We want to find, among 13 crystals of space group P4/mmm, a crystal with a Fermi velocity of 5.817 ×10⁵ m/s, allowing 0.100 ×10⁵ m/s either way. The Fermi velocity is calculated one candidate after another with PW91 in SIESTA 5.4.2. For each candidate, the volume per atom has been calculated before, and we gather these values in the table below.

\begin{tabular}{lr}
\hline
candidate & volume per atom (Å³) \\
\hline
WClO2 & 17.8 \\
TiCu & 14.2 \\
PtWMo2 & 15.7 \\
LuGaIn2 & 22.7 \\
InTlSeS & 26.1 \\
LuIn2Si & 22.2 \\
NiW & 13.4 \\
TiAl2Rh & 15.1 \\
TiAl2Ag & 16.4 \\
Zn2CoAg & 13.8 \\
TiGa & 15.8 \\
TiAl2Cu & 14.8 \\
WBrO2 & 19.1 \\
\hline
\end{tabular}

The search is guided by a trend seen in earlier results for crystals of space group P4/mmm. In these, the ones with a larger volume per atom mostly have a higher Fermi velocity as well.

1. First we calculate TiAl2Ag and obtain a Fermi velocity of 4.526 ×10⁵ m/s.
2. The value lies below the target, so the next candidate should have a larger volume per atom. We take WBrO2, with 19.1 Å³, and obtain 5.723 ×10⁵ m/s.

With this result the search ends, since the crystal matches the target of 5.817 ×10⁵ m/s.